At what biaxial strain in the (11-20) plane does the band gap of LaYO3 (P3m1) come to 5.914 eV (within 0.004 eV)? To find out, we ran B3LYP calculations in Quantum ESPRESSO. The crystal structures had been relaxed with PBE before these calculations. The available settings are -3.6, -2.4, -1.2 and 0 %, and no others can be run.

We start at 0 % and get 5.926 eV. With the first run at one end of the range and its value too high, the remaining choices all lie on one side. Running -1.2 % gives 5.916 eV. The target of 5.914 eV is met within the tolerance, and the search ends here.